# How the biaxial strain in the (0001) plane controls the density of AlAg (R-3m)

Our question concerns AlAg (R-3m): what biaxial strain in the (0001) plane brings its density to 6.784 g/cm³, give or take 0.020 g/cm³? To find out, we run PBEsol calculations in GPAW. The set of possible settings is fixed: runs can be made at -1.2, 0, +1.2 and +2.4 %, but not at any other value.

The first calculation, at 0 %, yields 6.903 g/cm³. Since the value is too high and stretching a crystal usually lowers its density, there is no need to test settings on the other side. The next run, at +1.2 %, produces 6.793 g/cm³. This result is within the tolerance, which completes the search.